The task is to identify which of 10 films with (11-20) faces has an ionisation energy of 5.54 eV, within 0.05 eV. The ionisation energy is calculated for one candidate at a time with PBEsol+D3(BJ) in GPAW. The crystal structures used here had previously been relaxed with PBE.

The following table summarises the band gap of the candidates, taken from earlier calculations.

| candidate | crystal structure | film | band gap (eV) |
|---|---|---|---|
| AlP(11-20) | wurtzite | 15.5 Å | 1.8 |
| CdHgTeS(11-20) | P3m1 | 8.9 Å | 1.1 |
| Zn2SeS(11-20) | P3m1 | 9.9 Å | 2.0 |
| GaAlN2(11-20) | P3m1 | 4.8 Å | 1.5 |
| ZnCdTe2(11-20) | R3m | 9.0 Å | 1.5 |
| AlH3(11-20) | R-3c | 4.5 Å | 2.8 |
| ZnHg2SeS2(11-20) | P3m1 | 8.3 Å | 1.0 |
| Ca2NF(11-20) | R-3m | 7.1 Å | 1.0 |
| Ga2InSb2As(11-20) | P3m1 | 8.8 Å | 0.7 |
| GaP(11-20) | wurtzite | 11.6 Å | 1.5 |

Earlier results for films with (11-20) faces show that those with a larger band gap mostly have a higher ionisation energy. This guides the choice of the next candidate.

1. A first calculation, for Ca2NF(11-20), gives 2.92 eV.
2. To raise the result, the next crystal has a larger band gap: AlH3(11-20), at 2.8 eV. Its calculation gives 6.29 eV.
3. Since the result exceeds the target, the next candidate should have a smaller band gap. This is Zn2SeS(11-20) (2.0 eV), which gives 5.96 eV.
4. The result lies above the target, so AlP(11-20) is taken next because of its smaller band gap of 1.8 eV. It gives 5.70 eV.
5. With the result too high, a candidate with a smaller band gap is selected, namely GaAlN2(11-20) at 1.5 eV. It yields 5.52 eV.

This crystal meets the target of 5.54 eV within the tolerance and is the one sought.